### Searching crystals that contain iodine for a target formation energy

The goal is a formation energy of -0.205 eV/atom, within 0.050 eV/atom, among 9 crystals that contain iodine. We calculate candidates one by one with PBE in the unnamed code.

The table below lists the mean nearest-neighbour distance of each candidate from earlier calculations.

\begin{tabular}{lr}
\hline
candidate & mean nearest-neighbour distance (Å) \\
\hline
Pt8PI (P-4) & 2.44 \\
Ni8PI (P-4) & 2.22 \\
Cs2Ge2I3Cl3 (P-4m2) & 3.03 \\
K2CaIN (P4/mmm) & 2.84 \\
Pd8PI (P-4) & 2.41 \\
Bi3Sb4I3 (C2/m) & 3.06 \\
Rb2HfI6 (Fm-3m) & 3.15 \\
SnAs2H5CI3 (Amm2) & 1.86 \\
In2Ag2IBr2Cl (P4mm) & 2.89 \\
\hline
\end{tabular}

Earlier results for crystals that contain iodine suggest a rule of thumb. If the mean nearest-neighbour distance is larger, the formation energy is mostly lower, and this steers the search.

1. We begin with Rb2HfI6 and obtain a formation energy of -1.344 eV/atom.
2. Too low, so we pick Ni8PI, with a smaller mean nearest-neighbour distance of 2.22 Å, and get 0.088 eV/atom.
3. A straight line through the last two results puts the target at a mean nearest-neighbour distance of about 2.41 Å. Of the crystals left, Pd8PI comes nearest, with 2.41 Å. It gives -0.171 eV/atom.

This crystal matches the target of -0.205 eV/atom, and the search ends.